Among 13 crystals that contain cobalt, one with a density of 8.82 g/cm³, within 0.09 g/cm³, was to be found. Candidates were calculated one at a time with MEAM in LAMMPS 22 Jul 2025.

For each candidate, the mean atomic mass, which was known beforehand, is given in the following table.

| candidate | mean atomic mass (u) |
|---|---|
| CrFe2CoNi8 (P4/mmm) | 57.7 |
| MnCoNi2 (Pmmm) | 57.8 |
| MnFe2CoNi8 (P4/mmm) | 57.9 |
| Al3Co (Cu3Au type) | 35.0 |
| Fe4CoNi (Amm2) | 56.8 |
| Fe2CoNi (P2/m) | 57.3 |
| MnFe2Co2 (Fmm2) | 56.9 |
| CoPd (WC type) | 82.7 |
| Mn3Co5 (Im-3m) | 57.4 |
| TiCo (WC type) | 53.4 |
| CoCu5 (P2/m) | 62.8 |
| Mn2FeCo5 (I4/mmm) | 57.5 |
| CoNi7 (Fm-3m) | 58.7 |

In the search, use was made of earlier results for crystals that contain cobalt, which show that a higher density is mostly found together with a higher mean atomic mass. The first calculation was done for Fe2CoNi and gave a density of 8.33 g/cm³. To bring the result up, CoNi7 was taken next, as its mean atomic mass of 58.7 u is higher. It gave 8.90 g/cm³. This lies within the tolerance, and the search was stopped after two runs, with this crystal as the result.